Using MACE-MPA-0 in MACE, we calculated the elastic constant C11 of one candidate at a time, looking among 10 crystals of four elements for a value of 46.1 GPa within 5.0 GPa.

Earlier calculations had given the mean nearest-neighbour distance for every candidate. These values are collected in the following table.

| candidate | structure | mean nearest-neighbour distance (Å) |
|---|---|---|
| Cs2SiPbO4 | P-3m1 | 2.4535 |
| Zn3Cd2Se2S3 | R3m | 2.4504 |
| AuPdPtSn | F-43m | 2.8366 |
| Cs4GePb3Br12 | Im-3m | 3.1738 |
| Cs2InAuI6 | P4/mmm | 3.1985 |
| LaFePS | P4/nmm | 2.5459 |
| LiGaAgPt | F-43m | 2.7219 |
| Zn2AlCuTe4 | I-42m | 2.6427 |
| YScGaN3 | P3m1 | 2.2537 |
| ZnInCdPt | P4mm | 2.7825 |

The choice was guided by earlier results for crystals of four elements: among them, a larger mean nearest-neighbour distance mostly came with a lower elastic constant C11.

We began with Zn2AlCuTe4 and obtained 63.8 GPa. The last value exceeded the target, so LiGaAgPt, with its larger mean nearest-neighbour distance of 2.7219 Å, was calculated next, giving 99.6 GPa. The calculation for LiGaAgPt moved the result away from the target. The rule of thumb had not held here, so mean nearest-neighbour distance could not be the whole story, and we went on. Since the last result was too high, a candidate with a larger mean nearest-neighbour distance was taken. For AuPdPtSn (2.8366 Å), 128.1 GPa was obtained. The result for AuPdPtSn moved away from the target, against the rule of thumb, so mean nearest-neighbour distance was not all that counted. The search went on. Being too high, the result led to the choice of Cs4GePb3Br12, a crystal with a larger mean nearest-neighbour distance of 3.1738 Å, which yielded 44.1 GPa. With the value inside the tolerance around the target of 46.1 GPa, this crystal was the answer, found after four runs.